# The isotopically pure lattice thermal conductivity at 300 K of Al3AsPN (Imm2) as a function of strain along [010] under uniaxial stress

This section follows a search for the strain along [010] under uniaxial stress at which the isotopically pure lattice thermal conductivity at 300 K of Al3AsPN (Imm2) equals 20.5 W/(m K) within 0.1 W/(m K), using PBEsol in VASP. We cannot choose the setting freely, because runs are possible only at -1, -0.5, 0, +0.5 and +1 %.

At 0 %, the starting point, the result is 19.9 W/(m K). We are below the target, and with only one run the way forward is not clear. At -0.5 % the value is 20.2 W/(m K). A straight line through the last two runs reaches the target at about -1.00 %. The nearest setting available is -1 %, which gives 20.5 W/(m K). The result therefore meets the target of 20.5 W/(m K) within the tolerance, and we end the search.

All of the runs discussed so far are collected in the following table in the order they were carried out.

```
strain (%)  lattice thermal conductivity at 300 K, single isotopes (W/(m K))
0                                                                       19.9
-0.5                                                                    20.2
-1                                                                      20.5
```